**Search over biaxial strain in the (001) plane for the target in-plane stress of CoNiRuSi6 (Imm2)**

We looked for the biaxial strain in the (001) plane at which the in-plane stress of CoNiRuSi6 (Imm2) comes to 1.28 GPa, allowing a tolerance of 0.20 GPa. Each run used PBE in VASP. Calculations are available only at the following settings: -1, -0.5, +0.5 and +1 %.

At +1 %, the starting point, the result is 2.16 GPa. The value so far is too high. Since more stretching needs more tensile stress, the next setting to try is -0.5 %, which gives -1.25 GPa. From the last two runs, a linear estimate places the target at about +0.61 %. At +0.5 %, the closest available setting, the result is 1.16 GPa. That meets the target within the tolerance, which ends the search after three runs.